Finding a crystal with the wanted effective electron mass among crystals of space group P1

The goal is an effective electron mass of 0.810 mₑ, within 0.030 mₑ, among 10 crystals of space group P1. We calculate candidates one by one with PBEsol in Quantum ESPRESSO 7.5.

The table below lists the band gap of each candidate from earlier calculations.

| candidate | band gap (eV) |
|---|---|
| SiGeSO3 | 3.49 |
| Mg3ZnSi4N8 | 3.71 |
| SiCO4 | 6.38 |
| Zr3HfO8 | 3.64 |
| Li3AlGa2S3O3 | 2.38 |
| Mg3ZnSi4As8 | 1.05 |
| Mg3ZnSi4P8 | 1.53 |
| AlIn4SbAsP3 | 0.54 |
| BPO4 | 5.48 |
| Li3AlGa2SO5 | 3.09 |

Earlier results for crystals of space group P1 show that those with a larger band gap mostly have a larger effective electron mass. We use this to guide the choice. First comes AlIn4SbAsP3, with a result of 0.046 mₑ. Since the value is too low, we try Mg3ZnSi4N8, which has a larger band gap (3.71 eV). It gives 0.356 mₑ. The result is too low. Next comes BPO4, whose band gap is larger at 5.48 eV, and it yields 0.813 mₑ. This crystal meets the target of 0.810 mₑ, so the search ends after three runs.